Among 8 crystals that contain cadmium, we look for a bulk modulus of 127.66 GPa. A deviation of up to 3.00 GPa is accepted. Candidates are calculated one by one with PBEsol, using Quantum ESPRESSO.

The table lists the formation energy for each candidate. These values come from earlier calculations.

```
candidate	structure	formation energy (eV/atom)
Ca3TlCd2	P-3m1	-0.4202
MgCdSe2	P3m1	-0.8819
ZnCdO2	P3m1	-1.1901
ZnCdTe2	P-4m2	-0.3681
SrCd3O4	Pm-3m	-1.4750
Cd2HgTe3	P3m1	-0.2842
CdP4	P2_1/c	-0.0757
CdSe	wurtzite	-0.5556
```

Earlier results for crystals that contain cadmium show that a higher formation energy mostly goes with a lower bulk modulus. This guides the choice.

We start with Ca3TlCd2. The result is 37.22 GPa. Too low. We move to a lower formation energy and pick SrCd3O4, whose formation energy is -1.4750 eV/atom. This gives 126.10 GPa. So the search ends with this crystal, close enough to 127.66 GPa.